# Searching among crystals that contain niobium for a chosen Debye temperature

The question here is which of 11 crystals that contain niobium has a Debye temperature of 219 K, within 10 K. The Debye temperature is calculated with SevenNet-0 in SevenNet 0.13.0, one candidate at a time. The mean atomic mass of each candidate is already known and is listed below.

| candidate | structure | mean atomic mass (u) |
|---|---|---|
| Nb3Mo2C2N3 | Amm2 | 54 |
| Nb8CN7 | P-3m1 | 53 |
| TiNbRhMo | F-43m | 85 |
| Nb3RuO8 | R-3 | 42 |
| TaNbCN | Pmm2 | 75 |
| Nb2WCN2 | P3m1 | 68 |
| TaNbW2 | P4/mmm | 160 |
| Ti2NbSnO8 | Imm2 | 36 |
| TaNbMn4 | F-43m | 82 |
| HfTi2Nb2N5 | R3m | 53 |
| Nb2Fe3Mo | R-3m | 75 |

In earlier results for crystals that contain niobium, the mean atomic mass and the Debye temperature mostly move in opposite directions, those with a higher mean atomic mass having a lower Debye temperature. We follow this trend in choosing.

For Nb2WCN2, the first candidate, the result is 511 K.

The value lies above the target, so the next candidate should have a higher mean atomic mass. We choose TaNbW2 (160 u) and obtain 222 K.

This crystal is the one we were looking for, found after two runs.